# Strain along the line at right angles to a shortest lattice vector under uniaxial stress as a handle on the band gap of GaTe (single layer)

We look for the strain along the line at right angles to a shortest lattice vector under uniaxial stress that gives GaTe (single layer) a band gap of 2.21 eV, within 0.01 eV, using HSE06 calculations in VASP. Before these calculations, the structures had been relaxed with another method, PBEsol. You may choose from 0, +1, +2 and +3 %, and no other settings are possible.

Starting at +3 %, the result is 2.07 eV.
Since the starting setting was an extreme one and its result came out too low, the search can only move in one direction. Trying +2 % gives 2.14 eV.
Taking a straight line through the last two points, the target falls at about +1.0 %. Running at the nearest setting, +1 %, gives 2.21 eV.
That is close enough to 2.21 eV to lie within the tolerance, so the search stops after three runs.